### Controlling the density of Sb (Pm-3m) through the pressure

A search was made for the pressure at which the density of Sb (Pm-3m) equals 7.642 g/cm³ to within 0.040 g/cm³, using r2SCAN as implemented in VASP 6.6.1. Calculations are available only at 0, 2, 4, 6 and 8 GPa, so the search is confined to these settings.

The first calculation, at 0 GPa, gives 6.873 g/cm³. It is known that pressure raises the density. As the result so far was too low, the search continued with 4 GPa, yielding 7.290 g/cm³. A linear estimate based on the two most recent runs places the target near 7.4 GPa, so the next calculation is made at 8 GPa, the closest available setting. It yields 7.630 g/cm³. This is close enough to the target of 7.642 g/cm³, and the search ended after three runs.

The complete series of runs, in the order in which it was carried out, is given in the following table.

| pressure (GPa) | density (g/cm³) |
|---|---|
| 0 | 6.873 |
| 4 | 7.290 |
| 8 | 7.630 |